**Which of the crystals of space group P-31m has the wanted density**

The search covers 10 crystals of space group P-31m, looking for a density of 9.967 g/cm³ give or take 0.200 g/cm³. Each candidate is calculated in turn, with WC in SIESTA 5.4.2. The mean atomic mass of each candidate is already known and is listed below.

| candidate | mean atomic mass (u) |
|---|---|
| NiAs2O6 | 33.8 |
| PtAs2O6 | 49.0 |
| Li2NbF6 | 24.5 |
| PbSb2O6 | 60.7 |
| Li2ZrF6 | 24.3 |
| Ti6O | 43.3 |
| Sn6O | 104.0 |
| SrAs2S6 | 47.8 |
| Li2HfF6 | 34.0 |
| Mo6O | 84.5 |

In earlier results for crystals of space group P-31m, the density was mostly higher where the mean atomic mass was higher. This rule, limited to crystals of space group P-31m, informs the selection. Ti6O is calculated first and gives 4.823 g/cm³. The result falls short. Choosing a higher mean atomic mass leads to Mo6O (84.5 u), which gives 9.838 g/cm³. The answer is Mo6O, at 9.838 g/cm³. Two runs were needed.